## Search among crystals of space group R-3m for a given elastic constant C11

This entry seeks a crystal with an elastic constant C11 of 115.5 GPa, within 10.0 GPa, among 10 crystals of space group R-3m. Each candidate is calculated in turn with rev-vdW-DF2, using CP2K 2026.2. The following table gives, for each candidate, the volume per atom as found in earlier calculations.

| candidate | volume per atom (Å³) |
|---|---|
| Sb2Se3 | 27.795 |
| GeSn | 30.787 |
| CdBr2 | 29.740 |
| ScGaN2 | 10.557 |
| Zr2Si | 21.493 |
| ScInN2 | 12.198 |
| Ti2Si | 17.324 |
| CdI2 | 37.277 |
| CaHfAs2 | 22.801 |
| Hf3TiTe8 | 30.942 |

In earlier results for crystals of space group R-3m, those with a larger volume per atom have mostly shown a lower elastic constant C11. The search makes use of this.

For Hf3TiTe8, the first candidate, the elastic constant C11 comes out at 77.9 GPa.

With the result below the target, Sb2Se3 follows, having a volume per atom of 27.795 Å³, which is smaller. Its result is 88.4 GPa.

A straight line through the last two results puts the target at a volume per atom of about 19.673 Å³. Of the candidates left, Zr2Si comes nearest (21.493 Å³), and it gives 122.8 GPa.

With the target of 115.5 GPa met within the tolerance, the search ends here, after three runs, with this crystal.